Using MS2 in VASP 6.6.1, candidates from 13 crystals of three elements are calculated one after another to find a mean nearest-neighbour distance of 1.999 Å, within 0.040 Å.

The following table gives the mean atomic mass of each candidate, which is already known.

| candidate | mean atomic mass (u) |
|---|---|
| LiIn2Ru (Heusler) | 84.41 |
| LiY2Ru (Heusler) | 71.46 |
| Al2CoIr (I4/mmm) | 76.28 |
| K2NiF6 (Fm-3m) | 27.88 |
| CoNiSi (half-Heusler) | 48.57 |
| NaMgSb (P4/nmm) | 56.35 |
| CaCN2 (R-3m) | 20.03 |
| CdSnSe2 (P4/mmm) | 97.27 |
| YRh3C (Pm-3m) | 81.93 |
| CuAgS (Cmcm) | 67.83 |
| Sc2AlN3 (Immm) | 26.49 |
| NbRu2Mo (P4/mmm) | 97.75 |
| Ca2AsCl (P3m1) | 47.63 |

Earlier results for crystals of three elements show that those with a higher mean atomic mass mostly have a larger mean nearest-neighbour distance, and this guides the choice.

Starting with YRh3C, the calculation gives 2.244 Å. Since the result is above the target, the next candidate has a lower mean atomic mass. The choice is CuAgS (67.83 u), which gives 2.312 Å. Moving away from the target, the result for CuAgS goes against the rule of thumb, and the mean atomic mass is evidently not all that counts. The search goes on. Since the result is above the target, the next candidate has a lower mean atomic mass. The choice is CoNiSi (48.57 u), which gives 2.286 Å. Too high. Next comes K2NiF6, whose mean atomic mass is lower, at 27.88 u, and its result is 2.026 Å. Here the search stops, since this crystal meets the target within the tolerance.